Using PBEsol in the unnamed plane-wave code, we calculate the mean nearest-neighbour distance of 11 crystals of space group F-43m one at a time until one reaches 2.5173 Å, within 0.0500 Å. For each candidate, the table gives the known mean atomic mass.

```
candidate  mean atomic mass (u)
LiScRhSb                   69.1
TiAlCoRu                   58.7
LiYRhSb                    80.1
SnSiO4                     35.1
ReTeS                     115.3
HfSiO4                     45.1
SiGeO4                     27.5
TiSiO4                     23.3
LiLuRhSb                  101.6
LiYbRhSb                  101.2
SiPbO4                     49.9
```

Earlier results for crystals of space group F-43m show that those with a higher mean atomic mass mostly have a larger mean nearest-neighbour distance. We use this to guide the choice.

Our first choice, TiSiO4, yields 1.6535 Å. That is too low, so we turn to a crystal with a higher mean atomic mass: LiScRhSb, with 69.1 u. It gives 2.7539 Å. We fit a straight line to the last two results and read off a mean atomic mass of about 59.3 u. Next is TiAlCoRu, whose mean atomic mass of 58.7 u is closest. It gives 2.5518 Å. This is the crystal we are looking for, so the search stops here.